This section describes a search for the thickness of a film with (001) faces that brings the minimum direct gap of BaSe (rock salt) to 1.803 eV, within 0.010 eV. All runs use PBEsol in GPAW 26.7.0. Runs can be carried out at 6.6, 9.8, 13.1 and 16.4 Å only.

An initial calculation at 16.4 Å yields 1.730 eV. At the extreme setting used first, the computed value is too low. The remaining settings lie on a single side, and 13.1 Å is taken next. It gives 1.762 eV.

The last step went in the right direction but not far enough, so the next run is made further on, at 9.8 Å. It gives 1.806 eV. This is sufficiently close to 1.803 eV, and the search concludes at this point.